Using MACE with MACE-MPA-0, the elastic constant C11 is calculated for one of 11 crystals that contain sulfur after another, until one comes within 5.0 GPa of 135.0 GPa. The table below lists the volume per atom of each candidate, taken from earlier calculations.

```json
[
  {"candidate": "Zr2HfS6", "structure": "P-3m1", "volume per atom (Å³)": 18.425},
  {"candidate": "La2CdS4", "structure": "spinel", "volume per atom (Å³)": 29.263},
  {"candidate": "Zn4TeSe2S", "structure": "I-42m", "volume per atom (Å³)": 24.158},
  {"candidate": "Pb4Te2SeS", "structure": "P3m1", "volume per atom (Å³)": 40.246},
  {"candidate": "Be2CdHgS4", "structure": "P3m1", "volume per atom (Å³)": 20.096},
  {"candidate": "MnAg2SnS4", "structure": "I-42m", "volume per atom (Å³)": 23.904},
  {"candidate": "NdS", "structure": "rock salt", "volume per atom (Å³)": 23.809},
  {"candidate": "CdHg4S5", "structure": "I-4m2", "volume per atom (Å³)": 26.974},
  {"candidate": "Zn4P2S", "structure": "P4/mmm", "volume per atom (Å³)": 18.227},
  {"candidate": "Mg4HgSe2S3", "structure": "R3m", "volume per atom (Å³)": 25.569},
  {"candidate": "RhBiSO2", "structure": "P4mm", "volume per atom (Å³)": 16.475}
]
```

For crystals that contain sulfur, earlier results point to a simple pattern: the volume per atom and the elastic constant C11 tend to move in opposite directions. A larger volume per atom mostly means a lower elastic constant C11, and the choice follows from that.

The first candidate is CdHg4S5, and its elastic constant C11 comes out as 75.7 GPa. Since the result is below the target, a crystal with a smaller volume per atom comes next. Be2CdHgS4, at 20.096 Å³, gives 80.8 GPa. The value falls short, so the search turns to RhBiSO2, whose volume per atom is smaller at 16.475 Å³. Its result is 181.4 GPa. A linear estimate based on the last two results gives a volume per atom of about 18.145 Å³. Since Zn4P2S is nearest among those left, at 18.227 Å³, it is calculated next and gives 106.7 GPa. After four runs, the search ends without a match. The results so far and the rule that guided the search point to a volume per atom between 16.475 Å³ and 18.227 Å³, but none of the untried candidates falls in that range. The closest result was that of Zn4P2S, at 106.7 GPa.